We search 13 crystals of space group P2_1/c for one whose Debye temperature equals 539.6 K within 10.0 K. Each candidate requires a calculation with MACE-MPA-0, carried out in MACE.

The mean nearest-neighbour distance of each candidate is known from earlier calculations and is listed in the following table.

| candidate | mean nearest-neighbour distance (Å) |
|---|---|
| Ti2SiGe | 2.491 |
| TaRuSe4 | 2.518 |
| ZnAg2O2 | 2.072 |
| IrRuO4 | 2.019 |
| VWO4 | 1.992 |
| TaPO | 2.181 |
| TaRuO4 | 2.032 |
| TaNbO4 | 2.037 |
| Pt2SiGe | 2.465 |
| TaRuS4 | 2.388 |
| CaMgO4 | 1.741 |
| La2ScInO6 | 2.178 |
| BaLa2ZrO6 | 2.231 |

The choice is guided by earlier results for crystals of space group P2_1/c, which show that those with a larger mean nearest-neighbour distance mostly have a lower Debye temperature. For TaRuSe4, taken first, the result is 302.3 K. The result falls short of the target. The next candidate therefore has a smaller mean nearest-neighbour distance: TaNbO4 (2.037 Å), which gives 451.5 K. According to a straight line through the last two points, the target lies at a mean nearest-neighbour distance of about 1.753 Å. The remaining candidate closest to this is CaMgO4 (1.741 Å), giving 539.7 K. Since this is within the tolerance, this crystal is the one that was looked for.